Target: a mean nearest-neighbour distance of 2.010 Å ± 0.001 Å for Ti2O3 (R-3c). Setting varied: biaxial strain in the (10-10) plane. Method: PBE, run in VASP 6.6.1. The accessible settings are limited to -1, 0, +1 and +2 %.

A first run at 0 % yields 2.022 Å. So far the value is too high, and stretching a crystal usually moves its atoms apart. Hence the next run uses -1 %. Result: 2.010 Å. This lies within the tolerance of the target, so no further run is needed. Total: two runs.